# Search for the biaxial strain in the (110) plane that gives Al2CdS4 (I-4) the wanted minimum direct gap

Using VASP 6.6.1 with r2SCAN, a series of runs for Al2CdS4 (I-4) was made to locate the biaxial strain in the (110) plane that gives a minimum direct gap of 3.426 eV to within 0.010 eV. Runs are restricted to -1.2, 0, +1.2 and +2.4 %.

A value of 3.460 eV is obtained in the first run, at 0 %. To see which way to move from a value that is too high, the setting is changed to +2.4 %, where the result is 3.254 eV. Somewhere between 0 % and +2.4 % the target must be reached, and a run at +1.2 % gives 3.395 eV. Between the adjacent settings 0 % and +1.2 % the results enclose 3.426 eV without either lying within the tolerance. A linear estimate between them gives about +0.6 %. The closest of the computed results is 3.395 eV, obtained for +1.2 %.